# Finding the strain along [0001] under uniaxial stress that gives NiPt (WC type) a chosen density

We want to find the strain along [0001] under uniaxial stress at which NiPt (WC type) has a density of 16.00 g/cm³, within 0.01 g/cm³. To find it, we use calculations with PBEsol, carried out in Quantum ESPRESSO 7.5. Calculations are available only at the following settings: 0, +1.2, +2.4 and +3.6 %.

A first run at 0 % yields 16.17 g/cm³. The value so far is too high. Since stretching a crystal usually lowers its density, the next setting should lie on the side this indicates, so we try +1.2 %. It gives 16.08 g/cm³. A straight line through the last two runs reaches the target at about +2.3 %. The nearest available setting is +2.4 %, which gives 16.00 g/cm³. This lies close enough to the target, and we stop here.